Which pressure brings the volume per atom of BiFeO3 (R3c) to 10.823 Å³ within 0.090 Å³? Runs with PET-OMat-S in UPET 0.3.1 answer this. The search is limited to 0, 5, 10, 15 and 20 GPa. Runs at other settings are not possible.

A first calculation at 20 GPa returns 10.625 Å³. So far the result is too low. We know that pressure lowers the volume per atom. This points to 10 GPa, which gives 11.928 Å³.

The target lies between the results at 10 GPa and 20 GPa. So we try 15 GPa, between them. It gives 10.849 Å³. The value is close enough. The search ends after three runs. An interpolation between runs puts exactly 10.823 Å³ at about 15.58 GPa.